Target: a shear modulus of 29.2 GPa, within 0.5 GPa, among 10 crystals that contain arsenic. Candidates were calculated one by one with GFN1-xTB in tblite 0.8.0.

The volume per atom of each candidate is already known from earlier calculations:

```json
[
  {"candidate": "BAs", "structure": "P-6m2", "volume per atom (Å³)": 17.345},
  {"candidate": "Al3Ga3As4P2", "structure": "Pmn2_1", "volume per atom (Å³)": 22.367},
  {"candidate": "AlGa6As5P2", "structure": "Cm", "volume per atom (Å³)": 23.227},
  {"candidate": "AlB3AsP3", "structure": "P3m1", "volume per atom (Å³)": 14.477},
  {"candidate": "AlGa3InAsP4", "structure": "Cm", "volume per atom (Å³)": 22.824},
  {"candidate": "AlGa5As3P3", "structure": "Pm", "volume per atom (Å³)": 22.891},
  {"candidate": "Al8AsP7", "structure": "R3", "volume per atom (Å³)": 19.785},
  {"candidate": "Al2In2AsP3", "structure": "Cmm2", "volume per atom (Å³)": 23.704},
  {"candidate": "In8As5P3", "structure": "Pm", "volume per atom (Å³)": 27.454},
  {"candidate": "GaAlAs2", "structure": "I-42d", "volume per atom (Å³)": 22.814}
]
```

Among earlier results for crystals that contain arsenic, those with a larger volume per atom mostly have a lower shear modulus, which guides the choice here.

First up is Al2In2AsP3: its shear modulus comes out at 23.2 GPa. The result is below the target, so we moved to Al3Ga3As4P2, whose volume per atom is smaller at 22.367 Å³. It gives 30.6 GPa. The last two results, taken on a straight line, point to a volume per atom near 22.620 Å³. Next is GaAlAs2, closest at 22.814 Å³. It gives 29.1 GPa. This crystal matches the target of 29.2 GPa, and the search stops.